Which of 10 crystals that contain palladium had a formation energy of 0.1226 eV/atom, within 0.0300 eV/atom? To find out, we calculated the formation energy of one candidate at a time, using MACE-MPA-0 in MACE. The following table shows the volume per atom for each candidate, taken from earlier calculations.

| candidate | structure | volume per atom (Å³) |
|---|---|---|
| TiPd3 | Cu3Au type | 15.1 |
| Pd2Pt2SiGe3 | Pm | 16.2 |
| Mn2Fe2Ni3Pd | Pmmm | 12.4 |
| MnFe2Co2NiPdPt | R3m | 12.9 |
| PdTeSe | P2_13 | 22.6 |
| Al4CoPd4 | Cm | 14.3 |
| InCuPd2 | P4/mmm | 15.8 |
| InAgAuPd3 | P3m1 | 17.1 |
| Co4Ni5Pd | P4/m | 11.6 |
| PdCu3N | Pm-3m | 11.6 |

We used a trend seen in earlier results for crystals that contain palladium: those with a larger volume per atom mostly had a lower formation energy. This guided which candidate we picked.

The first candidate was Mn2Fe2Ni3Pd, and its formation energy came out as -0.0361 eV/atom. The last value was too low, so we looked for a smaller volume per atom. With 11.6 Å³, Co4Ni5Pd fit, and it gave 0.0989 eV/atom. This crystal met the target of 0.1226 eV/atom within the tolerance, so we stopped.